For Ta2O5 (Cmmm), the biaxial strain in the (100) plane is sought at which the mean nearest-neighbour distance comes to 1.9465 Å, with a tolerance of 0.0010 Å. Each run uses HSE06 as implemented in the unnamed code. The available runs are restricted to the settings 0, +1.2, +2.4 and +3.6 %.

At 0 %, the first run yields 1.9306 Å. It is known that stretching a crystal usually moves its atoms apart. With the present value too low, the appropriate next setting is +1.2 %, and it gives 1.9387 Å. Drawing a straight line through the two most recent results gives about +2.4 % for the target. The run at +2.4 %, the nearest available setting, gives 1.9465 Å. This meets the target within the tolerance, and the search is concluded.